Calculations with PET-MAD-S 1.6 in UPET search 10 crystals of space group P-3m1 for a basal-plane lattice thermal conductivity at 300 K of 3.6 W/(m K), within 0.5 W/(m K). One candidate is calculated at a time.

Earlier calculations give the Debye temperature of each candidate. The table below lists them.

```
candidate   elastic Debye temperature (K)
AlGa2N3                             805.5
Lu2InN3                             449.8
Ba3TiSn2O9                          547.0
Sc2InN3                             683.1
CaCd2As2                            263.4
BaCa2Sb2                            214.7
BaCd2As2                            231.5
CaCd2P2                             314.2
YAl2N3                              792.4
Ba3ZrSn2O9                          525.9
```

For crystals of space group P-3m1, earlier results link a higher Debye temperature with a higher basal-plane lattice thermal conductivity at 300 K in most cases. The choice of the next candidate followed this rule.

The first calculation, for Ba3TiSn2O9, gives 6.8 W/(m K). This exceeds the target. Lu2InN3 is chosen next, since its Debye temperature of 449.8 K is lower. The result is 19.8 W/(m K). The result for Lu2InN3 goes against the rule of thumb. It lies further from the target. Factors other than the Debye temperature matter as well. The search goes on. We need a lower value and turn to BaCa2Sb2, with a lower Debye temperature of 214.7 K. It returns 2.7 W/(m K). A straight line through the last two results puts the target at a Debye temperature of about 227.1 K. Of the remaining candidates, BaCd2As2 comes nearest, with 231.5 K. It gives 3.4 W/(m K). This is the crystal that was looked for. No further crystals were checked.